The search covers 9 crystals of space group Cm, with a target mean nearest-neighbour distance of 2.6901 Å and a tolerance of 0.0100 Å. The mean nearest-neighbour distance of one candidate at a time is calculated with Stillinger-Weber in LAMMPS. Known values of mean atomic mass for all candidates are given below.

| candidate | mean atomic mass (u) |
|---|---|
| Zn6TeSe3S2 | 68.41 |
| Zn5CdTe2S4 | 68.56 |
| ZnCd3S4 | 66.36 |
| Cd8Te6SeS | 110.99 |
| Zn2CdHg2Te5 | 128.23 |
| Zn6Cd2SeS7 | 57.53 |
| Cd2HgSeS2 | 94.75 |
| ZnCd3Se4 | 89.81 |
| Zn2Hg3Te4Se | 132.19 |

Earlier results for crystals of space group Cm show that a higher mean atomic mass mostly comes with a larger mean nearest-neighbour distance. This trend guides the choice of candidates.

1. The calculation for Cd2HgSeS2, chosen first, gives a mean nearest-neighbour distance of 2.5439 Å.
2. Since the value falls short of the target, a crystal with a higher mean atomic mass is chosen next. This is Zn2CdHg2Te5, at 128.23 u, which gives 2.7047 Å.
3. This is above the target, so the next candidate has a lower mean atomic mass: Cd8Te6SeS, with a mean atomic mass of 110.99 u. It gives 2.6879 Å.

The search ends here, since this crystal meets the target within the tolerance.